## Finding the thickness of a hydrogen-capped film with (11-20) faces that gives Si3Sn (R3m) the wanted electron affinity

We want the thickness of a hydrogen-capped film with (11-20) faces at which Si3Sn (R3m) has an electron affinity of 3.64 eV, within 0.01 eV. The calculations for this are done with rVV10 in Quantum ESPRESSO 7.5. Before these calculations, the crystal structures had been relaxed with a different method, PBE. One practical point before we go on: calculations can be done only at 6.1, 8.1, 10.2 and 12.2 Å.

For a start, we try 10.2 Å, which gives 3.72 eV. The result is too high, but a single run does not show which way to move. A second run at 12.2 Å gives 3.77 eV. The last step went the wrong way, so the next run is at 6.1 Å, on the other side. It gives 3.50 eV. Since the results at 6.1 Å and 10.2 Å are on either side of the target, we pick 8.1 Å, between the two. This gives 3.64 eV. This falls within the tolerance, so the search is finished.

To sum up, this table shows each run we made, in the same order as in the text.

| thickness (Å) | electron affinity (eV) |
|---|---|
| 10.2 | 3.72 |
| 12.2 | 3.77 |
| 6.1 | 3.50 |
| 8.1 | 3.64 |